Biaxial strain in the (001) plane as a control of the density in Al2Ru (Fddd)

Using r2SCAN in the unnamed code, we search for the biaxial strain in the (001) plane at which Al2Ru (Fddd) has a density of 6.336 g/cm³, to within 0.020 g/cm³. Calculations are available only at -2, -1, 0, +1 and +2 %.

The first run, at −2 %, gives 6.438 g/cm³. It is known that stretching a crystal usually lowers its density. As the result was too high, the search moved to 0 % and obtained 6.244 g/cm³. A straight line through the last two runs reaches the target at about −0.9 %. The nearest available setting, −1 %, gives 6.340 g/cm³. This value falls within the tolerance, and no further runs are needed.